Finding the strain along [010] under uniaxial stress that gives Al3As2P (Cmc2_1) a chosen volume per atom

We want to know at which strain along [010] under uniaxial stress the volume per atom of Al3As2P (Cmc2_1) reaches 21.842 Å³, within 0.020 Å³. We answer this with PBEsol calculations in the unnamed code. Runs are available at -1.5, 0, +1.5 and +3 % and at no other settings.

The search opens with a run at 0 %, which gives 21.999 Å³. The value obtained so far is too high. Since stretching a crystal usually gives it more volume, the next run uses -1.5 %, which gives 21.839 Å³. With this result inside the tolerance, we stop after two runs. By interpolation, the setting for exactly 21.842 Å³ lies at about -1.47 %.